Determination of the biaxial strain in the (100) plane that gives Ge2Sb2Te5 (Cm) a specified volume per atom

To establish the biaxial strain in the (100) plane that gives Ge2Sb2Te5 (Cm) a volume per atom of 33.2 Å³, within 0.1 Å³, a series of r2SCAN calculations is run in VASP 6.6.1. Calculations are available only at 0, +1.2, +2.4 and +3.6 %.

The search begins at 0 %, where the result is 31.8 Å³. So far the result is too low. It is known that stretching a crystal usually gives it more volume. The search therefore moves to +2.4 %, and the result there is 32.6 Å³. A linear estimate from the last two runs places the target at about +4.2 %. The run is made at +3.6 %, the nearest available setting, and gives 33.2 Å³. The value is thus close enough to the target of 33.2 Å³, and the search concludes.